We look for the share of Li replaced by Na that brings the mean nearest-neighbour distance of Li3Sb (Fm-3m) to 3.15 Å (tolerance 0.01 Å), calculating with PBEsol in GPAW. Runs are restricted to 0, 33.3, 66.7, 83.3 and 100 %, and no other settings can be requested.

A first run at 83.3 % yields 3.18 Å. That is too high, and one run does not show which way to go, so a second run is made at 100 %. It gives 3.22 Å. A straight line through the two latest runs hits the target near 71 %, so the next run is at 66.7 %. It gives 3.15 Å. This matches the target of 3.15 Å within tolerance. The search stops after three runs.